Here the candidates are 11 crystals of two elements, and the target is a density of 9.2 g/cm³ within 0.3 g/cm³. We compute it with PBE in VASP for one crystal at a time.

The table lists the mean atomic mass of the candidates, which is known in advance.

```
candidate  structure  mean atomic mass (u)
AgRh4          P-43m                 103.9
AlSn4          Pm-3m                 100.4
LiS3       ReO3 type                  25.8
Na2H3         P4/mmm                   9.8
AlO2            Cmcm                  19.7
RbP2            Pmmm                  49.1
HfO2          rutile                  70.2
Si2Sn             P1                  58.3
TaH4           F-43m                  37.0
Si5Se          P-62m                  36.6
SbS4           P-43m                  50.0
```

For crystals of two elements, earlier results suggest a simple rule: a higher mean atomic mass usually means a higher density. We let this rule steer the search.

The first calculation, for AlO2, gives 3.7 g/cm³. As the value falls short of the target, the next candidate is chosen with a higher mean atomic mass. This is HfO2 (70.2 u), which yields 9.2 g/cm³. This crystal matches the target of 9.2 g/cm³, and the search ends after two runs.